Using PBEsol in VASP, we calculate the maximum atomic spin moment of 11 films that contain platinum one at a time until one reaches 0.8 μB, within 0.1 μB.

Earlier calculations give the density of states near the Fermi level of each candidate, as listed in the following table.

```
candidate           crystal structure                     film  DOS within 0.2 eV of the Fermi level (states/eV per atom)
NiPt(110)                      P4/mmm                   13.3 Å                                                        1.6
Fe2NiPt(110)                     Pmmm                    8.5 Å                                                        0.9
Co3Pt2Si(110)                       –  11 Å, Si at the surface                                                        1.3
V2Ni3Pt3Si3Ge(110)                  –    7 Å, V at the surface                                                        0.8
Fe9Pt5Ru6(111)                      –  11 Å, Ru at the surface                                                        1.4
MnPt6Mo(111)                        –   9 Å, Mo at the surface                                                        0.8
MnCo2Ni2CuPt2(110)                  –   8 Å, Cu at the surface                                                        1.1
MnPt(110)                      P4/mmm                   10.1 Å                                                        0.7
CrPtBiSb(10-10)                     –   7 Å, Bi at the surface                                                        0.5
FeCoPt(11-20)                    P3m1                    6.6 Å                                                        1.1
Ni5Pt(100)                       C2/m                   12.2 Å                                                        1.7
```

Earlier results give a useful pointer here: among films that contain platinum, those with a higher density of states near the Fermi level tend, in most cases, to have a smaller maximum atomic spin moment.

A first calculation on MnCo2Ni2CuPt2(110) yields 3.2 μB. As the value is too high, the next candidate should have a higher density of states near the Fermi level. For Ni5Pt(100), with 1.7 states/eV per atom, the calculation gives 0.8 μB. That crystal meets the target within the tolerance, so the search concludes here, having taken two runs.